The target is a mean nearest-neighbour distance of 2.5202 Å, with a tolerance of 0.0400 Å. There are 11 crystals of four elements to choose from. Each mean nearest-neighbour distance comes from a MACE-MPA-0+D3(BJ) calculation in MACE.

Each candidate has a known mean atomic mass. These values are listed here.

```
candidate   structure  mean atomic mass (u)
GaInCdO4         Imma                  51.6
K2Hg2SbAs       P-6m2                 112.7
Al2SiGeO7          Cm                  24.2
ZnCdP2O7           C2                  32.0
BeCd2HgSe4       Pmm2                  93.8
ZnPbSeS          P3m1                  95.9
H6C6Br3N       P2_1/m                  20.7
AlGaIn2O6       P-6m2                  42.2
ZrHfN2O            Cm                  62.7
ZrTiSn2S8          P2                  52.7
CdBiS2Cl         Pnma                  84.2
```

Candidates are chosen with one trend in mind. In earlier results for crystals of four elements, those with a higher mean atomic mass mostly show a larger mean nearest-neighbour distance.

The search starts with H6C6Br3N. The result is 1.3041 Å. The result is below the target. The next candidate should have a higher mean atomic mass. That is ZnPbSeS, at 95.9 u, which gives 2.5426 Å. This crystal is the one that was searched for.